In this exercise I search 14 crystals that contain iron for a net spin moment per atom of 2.17 μB, within 0.06 μB, calculating one candidate at a time with PBEsol in Quantum ESPRESSO. The crystal structures come from an earlier relaxation with PBE.

Earlier calculations give the density of states near the Fermi level for each candidate, as listed here.

```
candidate   structure  DOS within 0.2 eV of the Fermi level (states/eV per atom)
TiFe2Pd          P4mm                                                       0.81
FeRuBi2O6          R3                                                       0.66
Ba2ZrFeO6       Fm-3m                                                       0.39
FePb            P2_13                                                       1.08
Fe3Ni5           Pmm2                                                       1.00
Fe2CoNi        P4/mmm                                                       1.28
FePd3      Cu3Au type                                                       0.82
FePt3      Cu3Au type                                                       1.06
Fe3Pt      Cu3Au type                                                       1.10
FeCoPt2          Cmmm                                                       0.90
MnFeCo6        P4/mmm                                                       1.41
Fe2Co3Ag3        P4mm                                                       0.79
FeNi3      Cu3Au type                                                       0.72
Zr2FeCo3         R-3m                                                       1.09
```

Earlier results for crystals that contain iron show that those with a higher density of states near the Fermi level mostly have a larger net spin moment per atom. I use this to choose the next candidate.

For FeNi3, the first candidate, I get a net spin moment per atom of 1.22 μB. This is too low, so I take a crystal with a higher density of states near the Fermi level next: Fe3Pt, whose density of states near the Fermi level is 1.10 states/eV per atom. It gives 2.15 μB. So this crystal is the one I wanted, and I stop here.